### Finding a target minimum direct gap among crystals of space group Pm

We search among 9 crystals of space group Pm for one with a minimum direct gap of 3.05 eV within 0.06 eV, computing one candidate after the other with HSE06@PBE in GPAW 26.7.0. The calculations start from structures already relaxed with r2SCAN.

Each candidate comes with a known mean atomic mass, listed below.

```
candidate	mean atomic mass (u)
Y3Al3Ga2N8	37.4
Zn2Cd2Se3S	78.1
Mg3Zn4CdO8	35.9
Zr2As3S12N	44.8
Ga7BP8	46.7
Al2Ga3InN6	38.5
AlInAsP	61.9
Zn7HgTe7Se	101.9
ZrSnPb2O6	72.0
```

Among crystals of space group Pm, a higher mean atomic mass mostly goes with a smaller minimum direct gap, according to earlier results. This guides our choice of candidates.

Zr2As3S12N comes first. Its minimum direct gap is 2.10 eV. We need a lower mean atomic mass and take Mg3Zn4CdO8, with 35.9 u. It returns 3.14 eV. Fitting a straight line to the last two results places the target at a mean atomic mass of about 36.7 u. Y3Al3Ga2N8, at 37.4 u, is the closest of those left, and its result is 3.08 eV. This meets the target 3.05 eV, so this crystal is the one we look for. The search ends after three runs.